Which share of Cd replaced by Mg gives In2Cd3SiO8 (Cm) the right volume per atom

We want to find the share of Cd replaced by Mg at which In2Cd3SiO8 (Cm) has a volume per atom of 11.731 Å³, give or take 0.090 Å³. To get there, we run SevenNet-0 in SevenNet. Keep in mind that the choices are 0, 33.3, 66.7 and 100 %. We can't do a run at any other setting.

Starting at 0 %, we get 13.538 Å³.

Too high on the first try, and that was at the end of the range, so there is nothing further in that direction. We go to 66.7 %, which comes out at 12.434 Å³.

The last step helped but fell short. Going on to 100 %, we get 11.773 Å³.

That lands inside the tolerance around the target of 11.731 Å³, so we stop.

The table below lists every run described so far, in the order it was made.

\begin{tabular}{lr}
\hline
share replaced (\%) & volume per atom (Å³) \\
\hline
0 & 13.538 \\
66.7 & 12.434 \\
100 & 11.773 \\
\hline
\end{tabular}